Search over strain along [010] under uniaxial stress for Ba3HfTi2O9 (Pmm2), target density 6.69 g/cm³ within 0.01 g/cm³, using PBE in VASP 6.6.1. The settings are limited to -1.6, -0.8, 0, +0.8 and +1.6 %.

Run 1, at 0 %, gives 6.65 g/cm³. Value too low. Because stretching a crystal usually lowers its density, the search moves to -0.8 %. Result: 6.67 g/cm³. By a linear estimate the target lies at about -1.60 %. Next run at -1.6 %, the nearest setting: 6.69 g/cm³. That meets the target of 6.69 g/cm³ within tolerance after three runs. Search complete.